An ionisation energy of 5.555 eV is wanted, within 0.100 eV. The candidates are 17 films with (100) faces. Each is calculated in turn, with PBEsol in VASP 6.6.1.

The band gap of each candidate is known from earlier calculations. The values are listed below.

```json
[
  {"candidate": "MgPbO2(100)", "crystal structure": "P4/nmm", "film": "6.0 Å", "band gap (eV)": 1.55},
  {"candidate": "GaAlAs2(100)", "crystal structure": "Pmn2_1", "film": "8.0 Å", "band gap (eV)": 0.98},
  {"candidate": "NbGaO4(100)", "crystal structure": "C2/m", "film": "17.9 Å", "band gap (eV)": 3.33},
  {"candidate": "AlGaInN3(100)", "crystal structure": "P2_1", "film": "4.9 Å", "band gap (eV)": 0.81},
  {"candidate": "Sc3AlN4(100)", "crystal structure": "I4/mmm", "film": "8.8 Å", "band gap (eV)": 0.40},
  {"candidate": "AlIn2As3(100)", "crystal structure": "I-4m2", "film": "10.5 Å", "band gap (eV)": 0.69},
  {"candidate": "MgZnO2(100)", "crystal structure": "Pmn2_1", "film": "9.8 Å", "band gap (eV)": 2.08},
  {"candidate": "Sr2ZnAsP(100)", "crystal structure": "Cmc2_1", "film": "8.4 Å", "band gap (eV)": 0.60},
  {"candidate": "Ga2O3(100)", "crystal structure": "–", "film": "12 Å, Ga at the surface", "band gap (eV)": 2.20},
  {"candidate": "Zn3Se2S(100)", "crystal structure": "Cmc2_1", "film": "11.7 Å", "band gap (eV)": 2.10},
  {"candidate": "Sc2O3(100)", "crystal structure": "C2/m", "film": "22.6 Å", "band gap (eV)": 3.74},
  {"candidate": "Zr4As4C(100)", "crystal structure": "I4/mmm", "film": "9.3 Å", "band gap (eV)": 0.29},
  {"candidate": "Cd2PbS3(100)", "crystal structure": "Imm2", "film": "8.4 Å", "band gap (eV)": 1.77},
  {"candidate": "Zn3CdO4(100)", "crystal structure": "–", "film": "11 Å, Cd at the surface", "band gap (eV)": 0.65},
  {"candidate": "AlIn2Cu3O6(100)", "crystal structure": "C2/m", "film": "10.1 Å", "band gap (eV)": 0.35},
  {"candidate": "AlB2N3(100)", "crystal structure": "I-4m2", "film": "5.4 Å", "band gap (eV)": 1.91},
  {"candidate": "GaIn4P5(100)", "crystal structure": "Imm2", "film": "8.2 Å", "band gap (eV)": 1.23}
]
```

It has been found for films with (100) faces that, where the band gap is larger, the ionisation energy is mostly higher as well. This guides the search. First, NbGaO4(100) is calculated. The result is 7.726 eV. This is too high. So a crystal with a smaller band gap is taken next: GaIn4P5(100), with 1.23 eV. It gives 5.256 eV. The target is placed at a band gap of about 1.48 eV by a straight line. The nearest candidate left is MgPbO2(100), with 1.55 eV. It gives 4.690 eV. The result for MgPbO2(100) moved away from the target. This goes against the rule of thumb. So the band gap is not all that counts. The search is continued. Since the result lies below the target, the next candidate should have a larger band gap. This is Ga2O3(100), with 2.20 eV, and its calculation gives 7.072 eV. A straight line through the last two results puts the target at a band gap of about 1.79 eV. Of the crystals left, Cd2PbS3(100) comes nearest, with 1.77 eV. It gives 5.108 eV. A linear estimate points to a band gap of about 1.87 eV. Among the remaining crystals, AlB2N3(100) is closest (1.91 eV). For it, 5.616 eV is found. With this crystal, the search is complete after six runs.